# Finding a crystal with a given volume per atom among crystals of space group Pm

The task is to find which of 9 crystals of space group Pm has a volume per atom of 12.3 Å³, within 0.5 Å³. For this, the volume per atom of one candidate after another is calculated with PET-OMAD-S, using UPET 0.3.1.

The table below gives the known mean atomic mass of all candidates.

```
candidate    mean atomic mass (u)
ZrHfSi4N8                   35.29
Cu5AgSn2                    82.88
Cu2AgPd3Sn2                 98.96
GeSnSe2                     87.32
Al3GaO6                     24.67
GaInAsP                     72.61
Al5GaAs6                    54.51
In4AsP3                     78.39
Hf2Si3GeN8                  44.71
```

For crystals of space group Pm, the mean atomic mass and the volume per atom have mostly risen together in earlier results: a higher mean atomic mass went with a larger volume per atom. The next candidate is chosen on this basis. To begin with, the volume per atom of GeSnSe2 is calculated. It is 24.7 Å³. The result lies above the target. For this reason ZrHfSi4N8 is taken next, as its mean atomic mass is lower (35.29 u). A value of 12.2 Å³ is obtained. This crystal is therefore the one that was looked for, and the search is complete.